The strain along [0001] under uniaxial stress at which ScInN2 (R-3m) reaches a target static permittivity

At which strain along [0001] under uniaxial stress does the static permittivity of ScInN2 (R-3m) come to 47.86, within 0.50? We determine this with PBE in the unnamed plane-wave code. The available settings are -1.5, 0, +1.5 and +3 %, and no others.

A first calculation at 0 % gives 49.94.

The value is too high. With only one run we cannot tell the direction, so we try +3 % as well and obtain 57.59.

The last two runs, joined by a straight line, point to about -0.8 %. At -1.5 %, the nearest available setting, the result is 47.59.

With this value inside the tolerance, no further run is needed.